This report covers a search among 11 crystals of space group R3m that contain sulfur for an elastic constant C11 of 73.0 GPa within 2.0 GPa. Each candidate is calculated separately with MACE-MPA-0 in MACE. The mean nearest-neighbour distance of each candidate is known from earlier calculations and is listed below.

```
candidate     mean nearest-neighbour distance (Å)
InAgSO                                     2.4763
Cu2SiGeAs2S2                               2.2764
MgZn4SeS4                                  2.3907
Mg2Zn2CdS5                                 2.4099
ScInS2                                     2.7411
Zn2Cd2HgS5                                 2.4557
GeSnTeS                                    2.7995
Ge4TeS3                                    2.4945
MgCd4S5                                    2.5400
LuTlSeS                                    2.8701
Zn3Cd2Se4S                                 2.4884
```

Among crystals of space group R3m that contain sulfur, a larger mean nearest-neighbour distance has mostly gone with a lower elastic constant C11 in earlier results, and the search uses this to choose the next candidate.

The search begins with Mg2Zn2CdS5, for which the result is 94.2 GPa.

Too high. Moving to a larger mean nearest-neighbour distance, MgCd4S5 (2.5400 Å) is calculated and yields 73.0 GPa.

This is the crystal that was looked for, and the search ends.